We wish to identify which of 16 crystals of space group P4/mmm comes within 0.03 Å of a mean nearest-neighbour distance of 2.66 Å. Each candidate is calculated separately in VASP with PBEsol. We already know the mean atomic mass of all candidates. It is listed below.

\begin{tabular}{lr}
\hline
candidate & mean atomic mass (u) \\
\hline
CoAuSn4 & 121.8 \\
NaLaTi2Se6 & 73.1 \\
V2MnFe & 53.2 \\
NbAlPb2O6 & 63.0 \\
Al4Ni3Ag & 49.0 \\
Ca2SO & 32.1 \\
Na2CaOF2 & 23.3 \\
Mg4PbAs2P2 & 57.4 \\
Hg2Pd & 169.2 \\
Fe2Pd5Pt & 104.9 \\
HfW & 181.2 \\
Sr2TiNbO6 & 41.2 \\
Cu2AgRh & 84.5 \\
La2AlCoO6 & 46.0 \\
CaZrAl2O6 & 28.1 \\
ZrHf3C4 & 84.3 \\
\hline
\end{tabular}

To choose among the candidates, we can draw on earlier results for crystals of space group P4/mmm. In these, crystals with a higher mean atomic mass mostly have a larger mean nearest-neighbour distance.

We begin with La2AlCoO6. Its mean nearest-neighbour distance comes out as 2.04 Å.

Because this is too low, the next run is for Hg2Pd, a crystal with a higher mean atomic mass (169.2 u). It yields 2.78 Å.

We are above the target, so we look for a lower mean atomic mass. The choice falls on CoAuSn4, with 121.8 u, which gives 2.72 Å.

A linear estimate from the last two results suggests a mean atomic mass of roughly 74.4 u. Among those left, NaLaTi2Se6 is the nearest, at 73.1 u. Its result is 2.65 Å.

This is the crystal we were looking for, and the search ends here after four runs.